The aim is to find the share of Sc replaced by Y at which the lattice parameter b of Sc3Ga2InN6 (Cm) reaches 3.18 Å, within 0.01 Å. Calculations with r2SCAN in the unnamed code answer this. Only the settings 0, 33.3, 66.7 and 100 % were available for the runs.

A first calculation at 100 % returns 3.28 Å. Since the first setting lies at one end of the range, a result that is too high leaves only one side open. The search moves to 66.7 %. This run gives 3.23 Å. A linear estimate from the last two points puts the target near 33 %. We run at 33.3 %, the closest setting available. The result is 3.18 Å. The result falls within the tolerance. In total, the search took three runs.